**Finding the share of In replaced by Al that gives InN (wurtzite) a set density**

The question is which share of In replaced by Al brings the density of InN (wurtzite) to 3.1 g/cm³, within 0.2 g/cm³. Each run uses PBE in the unnamed plane-wave code. The search is limited to runs at 0, 16.7, 66.7, 83.3 and 100 %.

The search starts at 83.3 % and gets 4.0 g/cm³. This is above the target. To find the direction, a second run follows at 100 %, giving 3.2 g/cm³. This is within tolerance of the target, 3.1 g/cm³, and the search ends after two runs.